Screening crystals that contain gallium by effective hole mass

Which of 8 crystals that contain gallium has an effective hole mass of 0.67 mₑ, within 0.02 mₑ? The effective hole mass is calculated for one candidate at a time, with r2SCAN in VASP.

Below is the minimum direct gap of each candidate, taken from earlier calculations.

```
candidate    structure  minimum direct gap (eV)
ScGa5N6          P-4m2                    2.318
Ga3In3As5P        Pmm2                    0.443
Sc2GaN3           Immm                    2.104
AlGa3Sb2As2       Pmm2                    0.572
GaSiO3           P-31m                    4.530
AlGaBP3           P3m1                    1.303
Al2GaN3         I4/mmm                    4.203
Ga5P4N            Imm2                    0.675
```

The choice is guided by earlier results. In crystals that contain gallium, a larger minimum direct gap mostly comes with a larger effective hole mass.

The search begins with AlGaBP3. It gives 0.29 mₑ. Below target, so the search turns to a larger minimum direct gap. Al2GaN3 has 4.203 eV and gives 0.73 mₑ. Too high. We move to a smaller minimum direct gap and pick ScGa5N6 (2.318 eV). The result is 0.68 mₑ. The result matches 0.67 mₑ within the tolerance. The search among the crystals stops here.